### Locating a target maximum zone-centre phonon frequency without LO shift among crystals that contain sulfur

Which of 11 crystals that contain sulfur has a maximum zone-centre phonon frequency without LO shift of 182 cm⁻¹, within 10 cm⁻¹? We answer this by calculating candidates one by one with PBEsol in the unnamed code. Earlier calculations give the mean nearest-neighbour distance for every candidate, as listed in the following table.

| candidate | structure | mean nearest-neighbour distance (Å) |
|---|---|---|
| InAg2BS4 | I-4 | 2.146 |
| MgZn4SeS4 | R3m | 2.341 |
| BeCd3Se2S2 | Cmm2 | 2.317 |
| Hg4SeS3 | Pmm2 | 2.557 |
| Zn2CdTe2S | Cm | 2.467 |
| AlInS2 | C2/c | 2.432 |
| Ag5S4NCl2 | Amm2 | 2.207 |
| Mg2SnPbS4 | Cmmm | 2.763 |
| Cd6Te3SeS2 | P31m | 2.614 |
| Pb6Te3SeS2 | P31m | 2.916 |
| Al2Cu2TeS3 | C2 | 2.313 |

In earlier results for crystals that contain sulfur, the mean nearest-neighbour distance and the maximum zone-centre phonon frequency without LO shift mostly move in opposite directions, those with a larger mean nearest-neighbour distance having a lower maximum zone-centre phonon frequency without LO shift. We follow this trend in choosing.

Starting with InAg2BS4, we obtain 606 cm⁻¹.

The value lies above the target, so the next candidate should have a larger mean nearest-neighbour distance. We choose Pb6Te3SeS2 (2.916 Å) and obtain 177 cm⁻¹.

This crystal is the one we were looking for, found after two runs.